### Screening of crystals of space group P-6m2 by isotopically pure lattice thermal conductivity at 300 K

The question addressed was which of 8 crystals of space group P-6m2 would have an isotopically pure lattice thermal conductivity at 300 K of 29.60 W/(m K) with a tolerance of 0.40 W/(m K). Calculations with PBEsol in VASP were performed on one candidate at a time.

Earlier calculations had already provided the Debye temperature for each candidate, as shown below.

| candidate | elastic Debye temperature (K) |
|---|---|
| LaScO3 | 378.8 |
| MgZnO2 | 506.7 |
| CsZnSb | 187.4 |
| LaLuO3 | 314.0 |
| CsZnAs | 219.6 |
| BaLiAs | 255.5 |
| ScGaIn2O6 | 483.4 |
| BaLiBi | 187.5 |

Earlier work on crystals of space group P-6m2 had shown a general tendency for a higher Debye temperature to accompany a higher isotopically pure lattice thermal conductivity at 300 K, and the search followed this tendency.

For ScGaIn2O6, the first candidate, the calculated isotopically pure lattice thermal conductivity at 300 K was 12.80 W/(m K). Being too low, the result led to the choice of MgZnO2, a crystal with a higher Debye temperature of 506.7 K, which yielded 29.38 W/(m K). With this result the search was complete, as the crystal met the target.